Our target is a maximum zone-centre phonon frequency without LO shift of 378.57 cm⁻¹, within 20.00 cm⁻¹, among 13 crystals of four elements. Candidates are calculated one at a time with PBE in CP2K.

The mean nearest-neighbour distance of each candidate is known from earlier calculations and is listed below.

| candidate | mean nearest-neighbour distance (Å) |
|---|---|
| Ca2CuBiO4 (P4/mmm) | 2.274 |
| AlTlAsP (Pmn2_1) | 2.504 |
| Cs2Sn4Br5Cl5 (Cm) | 2.867 |
| TiAlIrRu (P4mm) | 2.625 |
| Ba6SnPbO2 (Fm-3m) | 3.018 |
| AlB2SbP2 (P3m1) | 2.140 |
| ZnHgTeS (P3m1) | 2.502 |
| Ta3NbWMo3 (Cmm2) | 2.773 |
| KScTi2O6 (I-42m) | 2.059 |
| CaZnPI (R3m) | 2.736 |
| LiScTeS (Pmm2) | 2.517 |
| GaInHgTe4 (I-4) | 2.738 |
| Sr2SiCO6 (R32) | 1.660 |

Among crystals of four elements, a larger mean nearest-neighbour distance has mostly gone together with a lower maximum zone-centre phonon frequency without LO shift in earlier results. This trend guides which candidate we try next.

Calculating GaInHgTe4 first, we find a maximum zone-centre phonon frequency without LO shift of 197.79 cm⁻¹.

The value lies below the target, so we move to LiScTeS, whose smaller mean nearest-neighbour distance of 2.517 Å should help. It gives 385.93 cm⁻¹.

This is close enough to 378.57 cm⁻¹ to satisfy the tolerance, and we take this crystal as the result.